# Screening crystals that contain gallium by minimum direct gap

The search covers 8 crystals that contain gallium. The goal is a minimum direct gap of 2.86 eV within 0.10 eV, calculated for each candidate in turn with HSEsol in the unnamed plane-wave code. All calculations use geometries relaxed beforehand with PBEsol.

The mean atomic mass is known for all candidates and appears in the following table.

```
candidate           mean atomic mass (u)
InGaZnO4 (R3m)                     44.85
Sc2Ga2SbN5 (I-4m2)                 42.12
AlGaInSb3 (P3m1)                   96.13
Ga2InN3 (P-3m1)                    49.38
Ga2O3 (Ia-3)                       37.49
Ga3AlN4 (P3m1)                     36.52
ScAl3Ga2N6 (Cm)                    29.12
GaTlTe2 (I4/mcm)                  132.33
```

Past results for crystals that contain gallium guide the search. In these crystals a higher mean atomic mass mostly means a smaller minimum direct gap. First you compute Ga3AlN4 and get 3.57 eV. That is too high, so the next candidate has a higher mean atomic mass: Ga2InN3, with 49.38 u. It gives 2.52 eV. Joining the last two results by a straight line, you expect the target at a mean atomic mass of about 45.22 u. You pick InGaZnO4, at 44.85 u, and get 2.88 eV. That matches the target of 2.86 eV, and the search ends after three runs.